# A target elastic constant C44 among crystals of three elements

Out of 11 crystals of three elements, one with an elastic constant C44 of 65 GPa is sought, within 3 GPa. Each candidate is calculated in turn with PBEsol in GPAW 26.7.0. Previous calculations provide the volume per atom for all candidates:

\begin{tabular}{lrr}
\hline
candidate & structure & volume per atom (Å³) \\
\hline
Mg2CdAu & Heusler & 18.47 \\
Al2InAs3 & P3m1 & 24.57 \\
CuAuI2 & R3m & 29.70 \\
MgSb2O6 & P-42\_1m & 11.58 \\
LaNbO3 & cubic perovskite & 12.95 \\
SrHfO3 & cubic perovskite & 13.93 \\
Cs3AgO & P6\_3/mmc & 38.59 \\
Zn2AgAu & Heusler & 15.22 \\
TiTaC & R3m & 13.27 \\
CuBTe2 & I-42d & 21.03 \\
Zn3CdSe4 & P3m1 & 23.73 \\
\hline
\end{tabular}

In crystals of three elements, as earlier results show, the elastic constant C44 mostly falls as the volume per atom rises: a larger volume per atom goes with a lower elastic constant C44. This guides the search.

1. The first calculation, for MgSb2O6, gives 76 GPa.
2. The value lies above the target, so the next candidate needs a larger volume per atom. SrHfO3, with 13.93 Å³, gives 80 GPa.
3. The rule of thumb fails for SrHfO3, whose result moved away from the target. The volume per atom is only part of the picture. The search goes on. Since the value is too high, Mg2CdAu is chosen next for its larger volume per atom, 18.47 Å³. It gives 52 GPa.
4. By a linear estimate from the last two results, the target lies near a volume per atom of 16.36 Å³. The closest candidate left is Zn2AgAu (15.22 Å³). It gives 65 GPa.

That settles it: this is the crystal that was looked for.